To determine which of 12 crystals that contain selenium has a density of 5.3 g/cm³ (tolerance 0.1 g/cm³), successive rev-vdW-DF2 calculations were performed in CP2K, one candidate at a time.

Below, the candidates are listed together with their previously known mean atomic mass.

| candidate | mean atomic mass (u) |
|---|---|
| Cd2SeS (P4/nmm) | 83.96 |
| Cs2Pd2PtSe4 (Fmmm) | 109.96 |
| Sn2TeSe (Pmc2_1) | 111.00 |
| ZnCu2SnTeSe2S (P1) | 78.60 |
| ZrTaSe2 (P-6m2) | 107.53 |
| TaInSe4 (P-6m2) | 101.94 |
| Mg2Sn2TeSe2S (Pmmm) | 75.45 |
| TlSbSe2 (R-3m) | 121.02 |
| As2Se3 (C2/m) | 77.35 |
| W3MoTe3SeS4 (Pm) | 103.12 |
| NbMoSe3S (P3m1) | 76.30 |
| Mg3ZnSe4 (R-3m) | 56.77 |

Earlier data for crystals that contain selenium suggest that the mean atomic mass and the density vary together: where the mean atomic mass is higher, the density is mostly higher as well. The choice of candidates followed this pattern. The first candidate, Mg3ZnSe4, gave a density of 4.5 g/cm³. To raise the value, a candidate with a higher mean atomic mass was selected. Mg2Sn2TeSe2S, with 75.45 u, gave 4.9 g/cm³. With the result below the target, the search moved to Cd2SeS, whose mean atomic mass is higher at 83.96 u, and obtained 6.3 g/cm³. Joining the last two results by a straight line gives a mean atomic mass of approximately 77.88 u for the target. The candidate nearest to this, As2Se3 (77.35 u), returned 5.3 g/cm³. This crystal thus satisfies the target of 5.3 g/cm³ and concludes the search.